Finding the pressure at which NbCrN2 (R-3m) reaches a target density

Here the task is to find which pressure gives NbCrN2 (R-3m) a density of 7.84 g/cm³, within 0.02 g/cm³, and PBEsol calculations in Quantum ESPRESSO do the work. Keep in mind, though, that runs are possible at 0, 5, 10, 15 and 20 GPa and nowhere in between.

Our opening run at 0 GPa yields 7.61 g/cm³. The value so far is too low, and since pressure raises the density, the next setting to try is 5 GPa, which gives 7.73 g/cm³. The linear estimate from the last two runs is about 9.6 GPa. We take 10 GPa, as close as we can get, which gives 7.85 g/cm³. That result is within the tolerance, and the search ends.